Which of 10 crystals that contain lead has a minimum direct gap of 1.5 eV, within 0.1 eV? The minimum direct gap is calculated one candidate at a time with LDA in SIESTA 5.4.2. Before these calculations, all structures had been relaxed with PBE. For each candidate, the mean atomic mass is known in advance. The values are:

| candidate | structure | mean atomic mass (u) |
|---|---|---|
| MgCd2PbO4 | Amm2 | 65.0 |
| SrSn2PbO6 | P4mm | 62.8 |
| Pb2SeS | R-3m | 131.4 |
| TaPb2BiO6 | Fm-3m | 90.0 |
| SrAg4PbO4 | C2 | 79.0 |
| ZrPbS3 | Pnma | 78.9 |
| Pb6Te2SeS3 | P2/m | 139.5 |
| Si5SnPbC5 | P3 | 43.9 |
| Cs2GePbBr6 | P4/mmm | 102.5 |
| TaNbAl2Pb4O12 | I4/mmm | 67.4 |

Earlier results for crystals that contain lead show that those with a higher mean atomic mass mostly have a smaller minimum direct gap. This guides the choice. The search begins with TaPb2BiO6. The calculated minimum direct gap is 1.1 eV. The result falls short of the target. We move to MgCd2PbO4, with a lower mean atomic mass of 65.0 u, and get 1.5 eV. This meets the target. MgCd2PbO4 gives 1.5 eV. The search took two runs.